# On the biaxial strain in the (111) plane required for a prescribed longitudinal speed of sound of Sr3SbN (Pm-3m)

The target is a longitudinal speed of sound of 4.525 km/s for Sr3SbN (Pm-3m), within 0.010 km/s. The corresponding biaxial strain in the (111) plane is located by a sequence of PBEsol calculations in Quantum ESPRESSO 7.5. Only the settings 0, +0.8, +1.6 and +2.4 % are accessible to the calculations.

At 0 %, the first calculation yields 4.651 km/s.
The search began at an extreme of the available settings. The value obtained there was too high, which leaves only settings on one side. Of these, +1.6 % is taken next and gives 4.521 km/s.
Since this is within the tolerance, the search terminates here, having required two runs.